The aim is to find which of 13 crystals of three elements has an effective hole mass of 2.873 mₑ, within 0.070 mₑ, calculating one candidate at a time with mBJ in VASP 6.6.1. As input, the calculations used structures previously relaxed with PBEsol. Each candidate's band gap, taken from earlier calculations, appears in the following table.

```
candidate  structure  band gap (eV)
Ga2BP3         I-4m2           1.42
Mg3Ti2O7      Cmc2_1           3.91
Si3SnO8         C2/m           4.98
Si3SnO8         Imm2           4.85
In4SbP3        P-43m           0.81
GaAl3As4       P-43m           1.88
SiSn3O8         C2/m           2.83
YOF             R-3m           6.65
Al2GaAs3        Imm2           2.18
ZrSiC2        P6_3mc           1.20
Ga2InSb3          R3           0.33
ZnGeN2          R-3m           2.24
SnSO           P2_13           0.85
```

For crystals of three elements, earlier results indicate that effective hole mass is mostly larger where band gap is larger. The search uses this to pick candidates. The first candidate is Mg3Ti2O7, with an effective hole mass of 1.317 mₑ. Too low. Next is YOF, whose band gap of 6.65 eV is larger, with a result of 2.886 mₑ. With this result the crystal that was looked for has been found.